At which strain along [110] under uniaxial stress does the uniaxial stress of TiCoSb (half-Heusler) reach -4.9 GPa, within 0.5 GPa? Runs with r2SCAN in the unnamed code answer this. The available settings are -2.4, -1.2, +1.2 and +2.4 %. No other setting can be run.

The search begins at +2.4 %, with a result of 4.8 GPa. It is known that more stretching needs more tensile stress. Because the current value is too high, the next run used +1.2 % and obtained 2.4 GPa.

Drawing a straight line through the last two results puts the target near -2.5 %. The run at -2.4 %, the nearest setting, gives -5.1 GPa. This is within the tolerance. The search is complete after three runs.